Among 9 point defects in crystals that contain silicon, we seek one with a maximum gap near the Fermi level of 4.4 eV, allowing a deviation of 0.1 eV. Each candidate is calculated separately with SG4, using VASP. Values of the distance to the site's neighbours for all candidates, taken from earlier calculations, appear in the following table.

```
candidate    crystal structure                             defect  mean distance to neighbours (Å)
ZrSiO4                I4_1/amd         Ge-doped, cell of 36 atoms                            1.732
ScSiSe3                      –  Ge-doped, sheet, cell of 40 atoms                            2.356
MgCu2SiSe4              Pmn2_1          S-doped, cell of 32 atoms                            2.284
SrSiO3        cubic perovskite         Sn-doped, cell of 40 atoms                            1.998
ZnCuAgSiTe4                I-4          B-doped, cell of 32 atoms                            2.298
Sc2Si2O7                  C2/m         Lu-doped, cell of 33 atoms                            2.228
SiC                       P3m1         Ge-doped, cell of 70 atoms                            2.184
Ca2SiO4                 I4/mmm         Ga-doped, cell of 35 atoms                            1.932
CdCu2SiS4               Pmn2_1         Ag-doped, cell of 32 atoms                            2.490
```

Among point defects in crystals that contain silicon, earlier results indicate that a larger distance to the site's neighbours mostly goes with a smaller maximum gap near the Fermi level, so the search was steered by the distance to the site's neighbours of each candidate.

The search starts with Ge-doped ZrSiO4, whose maximum gap near the Fermi level comes out at 4.7 eV. The result is too high. A crystal with a larger distance to the site's neighbours is chosen next, namely Ga-doped Ca2SiO4, with 1.932 Å, and the calculation gives 4.4 eV. This crystal is the one that was looked for, and the search stopped here.